Using PBEsol in VASP 6.6.1, we went through 15 crystals of space group P3m1 that contain carbon one candidate at a time, looking for one with a shear modulus of 62.9 GPa, within 6.0 GPa. Each candidate's formation energy is already available from earlier calculations, and we list these values here.

| candidate | formation energy (eV/atom) |
|---|---|
| HfWC | -0.4674 |
| Ta2VMoC2 | -0.4919 |
| Si4SnC5 | 0.0410 |
| TiWC | -0.5155 |
| Si7C | 0.2336 |
| Si2SnC3 | 0.2168 |
| Hf2WCN2 | -0.9980 |
| Si3GeC4 | -0.1013 |
| Ta2WCN2 | -0.9180 |
| VMoC | -0.3743 |
| V2WCN2 | -0.9053 |
| Nb2WCN2 | -0.9213 |
| ZrHf3Al2C2 | -0.7382 |
| TaMo2CN2 | -0.6616 |
| ZrHfCN | -1.3436 |

Earlier work on crystals of space group P3m1 that contain carbon shows that their formation energy and shear modulus mostly move in opposite directions: a higher formation energy tends to mean a lower shear modulus. This informs our choice.

First in line is ZrHf3Al2C2. Its shear modulus is 107.7 GPa. The value lies above the target, so we move to VMoC, whose higher formation energy of -0.3743 eV/atom should help. It gives 153.7 GPa. The result for VMoC moved away from the target, against the rule of thumb, so the formation energy is not all that matters here. We continue the search. To bring the result down, we pick a crystal with a higher formation energy, namely Si7C (0.2336 eV/atom), and obtain 58.8 GPa. With 58.8 GPa, Si7C lies close enough to 62.9 GPa, and the search ends after three runs.